## Which of the films that contain hafnium reaches a target ionisation energy

Which of 17 films that contain hafnium has an ionisation energy of 7.1 eV, within 0.2 eV? We calculate the ionisation energy candidate by candidate with HSE06@PBE in GPAW. We take the crystal structures as relaxed with PBEsol and do not relax them again. We take the band gap of each candidate from earlier calculations and collect it in the table below.

```
candidate	crystal structure	film	band gap (eV)
HfSiO4(110)	I4_1/amd	7.0 Å	6.082
Li2HfO3(010)	C2/c	4.5 Å	3.603
HfO2(001)	rutile	6.4 Å	5.837
Hf3Sn3Te2S10(110)	–	8 Å, Te at the surface	1.064
HfSnS4(100)	P2_1	12.4 Å	1.363
ZrHfS4(010)	P2_1/c	6.3 Å	3.278
Hf3Si2O10(001)	–	8 Å, Si at the surface	5.306
Hf3Sn3Se2S10(110)	–	8 Å, Se at the surface	1.640
Cs2HfS3(010)	P2_1/m	3.9 Å	3.668
Zr3Hf3S4O8(001)	–	8 Å, S at the surface	3.361
Zr3Hf3Se4O8(001)	–	8 Å, Se at the surface	2.638
HfSiC2(11-20)	P6_3mc	5.0 Å	0.916
ZrHfSO3(010)	–	10 Å, S at the surface	3.699
Li2HfF6(10-10)	P-31m	8.6 Å	9.687
Zr3Hf2O10(001)	–	8 Å, Hf at the surface	5.053
Hf3Se2O4(101)	–	9 Å, Se at the surface	2.443
ZrHfO4(100)	I-4m2	6.0 Å	5.615
```

The choice follows a trend seen in earlier results for films that contain hafnium. Those with a larger band gap mostly also have a higher ionisation energy.

We begin with Hf3Sn3Te2S10(110) and find 6.1 eV. Since the result is too low, we go to a larger band gap: Zr3Hf3Se4O8(001), at 2.638 eV, gives 7.0 eV. This crystal matches the target of 7.1 eV, and the search stops after two runs.